# The mean nearest-neighbour distance of Ag2CO3 (P2_1/m) as a function of share of Ag replaced by Li

For Ag2CO3 (P2_1/m) I wanted the share of Ag replaced by Li at which the mean nearest-neighbour distance reaches 1.4889 Å, within 0.0050 Å. I searched for it with PBEsol calculations in VASP. The settings are limited to 0, 25, 50, 75 and 100 %, so any run has to use one of them.

I began with a run at 0 % and got 1.5886 Å. The first run, made at the limit of the available settings, produced a value that was too high. All remaining candidates therefore lay on one side of it, and of these I took 50 %, which gave 1.5366 Å.

A linear estimate from the last two runs points to about 96 %. I used 100 %, the closest available setting, and it gave 1.4907 Å. Since this lies within the tolerance, no further runs were needed. The search took three runs in total.

All runs mentioned so far are listed below in the order in which they were run.

| share replaced (%) | mean nearest-neighbour distance (Å) |
|---|---|
| 0 | 1.5886 |
| 50 | 1.5366 |
| 100 | 1.4907 |